Among 11 tantalum-doped crystals, we look for one whose change in volume per atom equals 0.321 %, within 0.080 %, calculating one candidate after another with LDA in VASP.

From earlier calculations, the distance to the site's neighbours of every candidate is already known:

\begin{tabular}{lrrr}
\hline
candidate & crystal structure & defect & mean distance to neighbours (Å) \\
\hline
HfTiC2 & R-3m & Ta-doped, cell of 28 atoms & 2.1938 \\
YAg2 & I4/mmm & Ta-doped, cell of 27 atoms & 2.8767 \\
WMo3N4 & P-3m1 & Ta-doped, cell of 32 atoms & 2.2006 \\
TiSi2 & Cmcm & Ta-doped, cell of 30 atoms & 2.6626 \\
SnO2 & P4\_2/mnm & Ta-doped, cell of 24 atoms & 2.0021 \\
TiSiO4 & Cmmm & Ta-doped, cell of 24 atoms & 1.9636 \\
Nb & bcc & Ta-doped, cell of 32 atoms & 2.8242 \\
NbSiC2 & P6\_3mc & Ta-doped, cell of 32 atoms & 2.0591 \\
ZrHf2Al & Pmm2 & Ta-doped, cell of 32 atoms & 2.9959 \\
W2MoSi6 & C222 & Ta-doped, cell of 36 atoms & 2.6194 \\
SrZrO3 & cubic perovskite & Ta-doped, cell of 40 atoms & 1.9885 \\
\hline
\end{tabular}

Among tantalum-doped crystals, a larger distance to the site's neighbours mostly goes with a smaller change in volume per atom, according to earlier results. The search uses this to choose among the candidates.

A calculation on Ta-doped SnO2 opens the search and returns 0.913 %. To bring the result down toward the target, we choose a larger distance to the site's neighbours: Ta-doped WMo3N4 with 2.2006 Å, giving 0.364 %. This crystal is the one the search looks for, so the search ends here.